For Mg2SiSnO6 (R3), the band gap depends on the biaxial strain in the (0001) plane. Runs with r2SCAN in the unnamed plane-wave code are used to find where it equals 4.642 eV, within 0.040 eV. Only the settings -1.5, 0, +1.5 and +3 % can be computed.

The search starts at 0 %, where the value is 4.399 eV. The first result is too low. A second run at +3 % is needed to see the trend, and it gives 3.826 eV. By a linear estimate, the target lies at about -1.3 %. The closest setting we can use is -1.5 %, which gives 4.632 eV. This lies within the tolerance. The search ends here.

The following table gathers the runs just described. Their order is the order of execution.

| strain (%) | band gap (eV) |
|---|---|
| 0 | 4.399 |
| 3 | 3.826 |
| -1.5 | 4.632 |